# Setting the uniaxial stress of NbWMo2Se8 (P-6m2) with the strain along [1-100] under uniaxial stress: a worked example

Which strain along [1-100] under uniaxial stress gives NbWMo2Se8 (P-6m2) a uniaxial stress of 1.2 GPa? We accept any result within 0.2 GPa. To find out, we run r2SCAN+rVV10 calculations in VASP. Only the following settings can be chosen for a run: -1.5, -0.75, +0.75 and +1.5 %.

Our starting point is −1.5 %. There the calculation gives −2.4 GPa. The current value is too low. Here the physics helps, since more stretching needs more tensile stress. The next setting is therefore +0.75 %. It gives 1.3 GPa. This result is within the tolerance. No more runs are needed. Interpolating between our results gives a more precise estimate. The value 1.2 GPa would be reached at roughly +0.689 %.